The band gap of GaIn2P3 (Imm2) should come to 1.03 eV, within 0.06 eV. Runs with HSE06 in VASP 6.6.1 search for the share of P replaced by As that gives it. The geometries used here were relaxed with r2SCAN beforehand. Calculations can be done at 0, 16.7, 50, 83.3 and 100 % and at no other settings.

A first run at 16.7 % yields 1.51 eV. This is above the target. With a single run the direction is unclear, so 0 % is tried next: 1.67 eV. Turning to the other side, a run at 50 % gives 1.02 eV. The target, 1.03 eV, is reached within tolerance, so the search ends here after three runs. By interpolation between runs, the value 1.03 eV falls at about 49.3 %.

All runs described above, in the order they were made:

| share replaced (%) | band gap (eV) |
|---|---|
| 16.7 | 1.51 |
| 0 | 1.67 |
| 50 | 1.02 |